For ScGaIn2O6 (R3), find the biaxial strain in the (0001) plane that gives a band gap of 2.46 eV, within 0.01 eV. Method PBE, program SIESTA 5.4.2. All structures had been relaxed with PBEsol before these calculations. The settings are limited to -0.75, 0, +0.75 and +1.5 %.

The first setting, 0 %, gives 2.39 eV.

Too low, and the direction is not yet known, so a second run at -0.75 %: 2.46 eV.

This lies within tolerance. No further runs are needed.